Question: which of 10 sheets that contain zirconium has an ionisation energy of 5.89 eV, within 0.05 eV? The ionisation energy is calculated with PBE+D3(BJ) in VASP, one candidate at a time.

The table lists the mean nearest-neighbour distance of each candidate. The values come from earlier calculations.

```
candidate	form	mean nearest-neighbour distance (Å)
ZrHf2Se2S4	2 layers	2.5659
ZrTiSn2S8	2 layers	2.4726
ZrHfTiSe6	single layer	2.6137
ZrSn2Se6	2 layers	2.7038
ZrHf4Se10	2 layers	2.6694
ZrHf2Se4S2	2 layers	2.5964
ZrHfN2Cl2	3 layers	2.3255
ZrSnN2Cl2	2 layers	2.3160
ZrPtSn2Se8	2 layers	2.5809
ZrHf2SeS5	2 layers	2.5501
```

Among sheets that contain zirconium, earlier results link the two properties. When the mean nearest-neighbour distance is larger, the ionisation energy is mostly lower. The choice follows this.

The first candidate is ZrHfTiSe6. Its ionisation energy comes out at 5.26 eV.

Since the result is too low, the next candidate has a smaller mean nearest-neighbour distance. This is ZrTiSn2S8, with 2.4726 Å. Its result: 6.58 eV.

By a linear estimate the target lies at a mean nearest-neighbour distance near 2.5464 Å. Among those left, ZrHf2SeS5 is closest (2.5501 Å). Its result: 6.05 eV.

A straight line through the last two results puts the target at a mean nearest-neighbour distance of about 2.5735 Å. Of the candidates left, ZrPtSn2Se8 comes nearest, at 2.5809 Å. It gives 5.70 eV.

Draw a straight line through the last two results. The target falls at a mean nearest-neighbour distance of roughly 2.5642 Å. Next: ZrHf2Se2S4, with 2.5659 Å. It gives 5.91 eV.

This crystal matches the target 5.89 eV. The search stops after five runs.